The goal is a mean nearest-neighbour distance of 1.908 Å for MnO2 (P4_2nm), within 0.001 Å. We vary the biaxial strain in the (001) plane and calculate with PET-OMat-S+D3(BJ) in UPET 0.3.1. Calculations are available only at -2, -1, 0, +1 and +2 %.

Run one uses -2 % and gives 1.884 Å. Because stretching a crystal usually moves its atoms apart, a result that is too low points to 0 %. That setting gives 1.908 Å. This meets the target of 1.908 Å: at 0 %, the value is 1.908 Å. The search took two runs.